**Selecting one of the crystals that contain gallium by its longitudinal speed of sound**

One at a time, candidates from 8 crystals that contain gallium are calculated with PBEsol in Quantum ESPRESSO, until one shows a longitudinal speed of sound of 4.8 km/s within 0.1 km/s. The table below gives the mean atomic mass of every candidate, which is known in advance.

```
candidate	structure	mean atomic mass (u)
TiGaNi2	Heusler	59
GaAl3As4	P-43m	56
AlGa3In2N6	P31m	46
VGaFe2	Heusler	58
Ga2PN	P-4m2	46
GaIn3As3N	Pmm2	82
AlGa2AsP2	P3m1	51
TaGaPt	half-Heusler	149
```

The choice is guided by a trend seen in earlier results for crystals that contain gallium: those with a higher mean atomic mass mostly show a lower longitudinal speed of sound.

1. The search starts with AlGa2AsP2, whose longitudinal speed of sound comes out as 6.0 km/s.
2. The result is above the target. The next candidate, GaIn3As3N, has a higher mean atomic mass of 82 u and gives 4.3 km/s.
3. That is too low, so a crystal with a lower mean atomic mass comes next: TiGaNi2, whose mean atomic mass is 59 u. It gives 5.8 km/s.

The search ended without a match. Judging by the results so far and the rule that guided the search, the wanted crystal should have a mean atomic mass between 59 u and 82 u, but none of the untried candidates falls in that range. The closest result was that of GaIn3As3N, at 4.3 km/s.